This section determines, by GFN1-xTB calculations in tblite, the biaxial strain in the (0001) plane that brings the density of BN (P-6m2) to 2.116 g/cm³ within 0.010 g/cm³. Calculations are available only at the following settings: -3, -1.5, 0, +1.5 and +3 %.

A first calculation at −1.5 % returns 2.288 g/cm³. It is known that stretching a crystal usually lowers its density. With the present value too high, the next run uses +1.5 % and gives 2.168 g/cm³. From the last two runs a linear estimate gives about +2.8 %, so the next run is at +3 %, the nearest setting to it. It returns 2.114 g/cm³. The result lies within the tolerance, so the search ends here.

Every run from the preceding description appears in the table below, in sequence.

| strain (%) | density (g/cm³) |
|---|---|
| −1.5 | 2.288 |
| 1.5 | 2.168 |
| 3 | 2.114 |